### Screening crystals of space group C2 for a target effective electron mass

Task: find which of 15 crystals of space group C2 has an effective electron mass of 0.656 mₑ, within 0.040 mₑ. The effective electron mass is calculated for one candidate at a time with PBE in GPAW 26.7.0. Crystal structures come from a prior relaxation with PBEsol.

The following minimum direct gaps come from earlier calculations on the candidates.

\begin{tabular}{lr}
\hline
candidate & minimum direct gap (eV) \\
\hline
Ge2SnO6 & 2.794 \\
SiCO4 & 4.828 \\
Ga3In5S8 & 0.999 \\
Ge3CO8 & 3.454 \\
Hf2Se3S & 1.994 \\
Zn2Cd2Te3Se & 0.917 \\
Zn2Al3InSe8 & 1.815 \\
Si3Ge3N8 & 3.045 \\
AlAgAs2P2 & 1.250 \\
Be2Cd2Te3Se & 1.659 \\
Hf2SiGeO8 & 4.624 \\
Si3CO8 & 5.965 \\
Al6SbAs2P3 & 1.170 \\
Ga3In5Se8 & 0.671 \\
NaLi3H8N4 & 2.861 \\
\hline
\end{tabular}

For crystals of space group C2, the effective electron mass is mostly larger where the minimum direct gap is larger, according to earlier results. The next candidate is chosen on this basis. Starting with Be2Cd2Te3Se, the result is 0.155 mₑ. Too low. A candidate with a larger minimum direct gap is next, Ge2SnO6 (2.794 eV), which gives 0.396 mₑ. A straight line through the last two results puts the target at a minimum direct gap of about 4.018 eV. Of the remaining candidates, Ge3CO8 comes nearest (3.454 eV) and gives 0.531 mₑ. The linear estimate from the last two results is a minimum direct gap of about 4.065 eV. The closest candidate left is Hf2SiGeO8, at 4.624 eV, which gives 0.689 mₑ. The crystal therefore meets the target 0.656 mₑ, which completes the search.